Calculations with PET-OMat-S in UPET search 12 crystals of space group C2/m that contain nitrogen for a shear modulus of 103.1 GPa, within 3.0 GPa. One candidate is calculated at a time.

Earlier calculations provide the volume per atom of all candidates. They are collected in the table below.

| candidate | volume per atom (Å³) |
|---|---|
| Hf2Ti5N7 | 10.29 |
| ZrNb4N5 | 11.31 |
| Y2ScAl2InN6 | 12.03 |
| CrMo3N2 | 11.55 |
| TiNb4N5 | 10.79 |
| KNa2N9 | 16.97 |
| Zr2HfMoN4 | 11.54 |
| Ni3RuN | 10.77 |
| Ti3CN2 | 9.80 |
| Sc5In2N7 | 11.95 |
| ZrHf3N4 | 11.78 |
| HfNb4N5 | 11.24 |

Among crystals of space group C2/m that contain nitrogen, a larger volume per atom mostly goes with a lower shear modulus, according to earlier results. The search made use of this. First, CrMo3N2 is tried. It gives a shear modulus of 118.6 GPa. The value is too high. The search moves to a larger volume per atom. Y2ScAl2InN6, with 12.03 Å³, gives 102.3 GPa. This crystal is the one sought. The search needed two runs in total.